This search asks at which share of Na replaced by K Na2S (antifluorite) reaches a lattice parameter a of 7.230 Å, within 0.040 Å. VASP 6.6.1 with PBEsol supplies the values. The available runs use 0, 37.5, 62.5, 87.5 and 100 %, and nothing lies in between.

A first run at 37.5 % returns 6.859 Å.

The value is too low, but one run cannot tell us the direction. So we try 87.5 % and obtain 7.252 Å. This meets the target of 7.230 Å within the tolerance, after two runs in total.